I want the strain along [010] under uniaxial stress that brings the minimum direct gap of InBN2 (Cm) to 0.677 eV, within 0.020 eV, and I find it through r2SCAN calculations in VASP 6.6.1. Runs are possible at 0, +1, +2 and +3 %, and at no settings outside this list.

At 0 %, the first calculation yields 0.444 eV. Run one was made at the extreme setting and fell short of the target. With the remaining settings all on one side, +2 % came next. Its result was 0.673 eV. The value is within the tolerance, which completes the search in two runs.